At which share of Ir replaced by Pt does the volume per atom of Ti2Co3Ir3 (R-3m) reach 13.720 Å³ within 0.020 Å³? Determined by calculations with MACE-MPA-0 in MACE 0.3.16. Of all settings, only 0, 33.3, 66.7 and 100 % can be used for runs.

Starting at 66.7 %, the result is 13.621 Å³. The value is too low, and the direction is not yet known. A second run at 100 % gives 13.727 Å³.

That matches 13.720 Å³ within tolerance, and the search stops here, after two runs. Exactly 13.720 Å³ lies at about 97.8 %, interpolated between runs.